**Finding the share of Ti replaced by Hf that gives ZrTi3O8 (Pm) the wanted band gap**

We seek the share of Ti replaced by Hf at which ZrTi3O8 (Pm) attains a band gap of 4.67 eV to within 0.08 eV, determining it through PW91 calculations in GPAW. The crystal structures used here had previously been relaxed with LDA. Only the settings 0, 33.3, 66.7 and 100 % are accessible to the calculations, which restricts the comparison to these points.

Starting at 0 %, one obtains 3.07 eV. A value that is too low at the very end of the range leaves only the settings on one side to be tried, and the search accordingly moved to 33.3 %, where the result was 3.44 eV. The last step went in the right direction but not far enough, so the next run is made further on, at 100 %, giving 4.67 eV. With 4.67 eV at 100 %, the target of 4.67 eV is met after three runs.

The runs described above are collected in the following table in the order in which they were carried out.

```
share replaced (%)  band gap (eV)
0                            3.07
33.3                         3.44
100                          4.67
```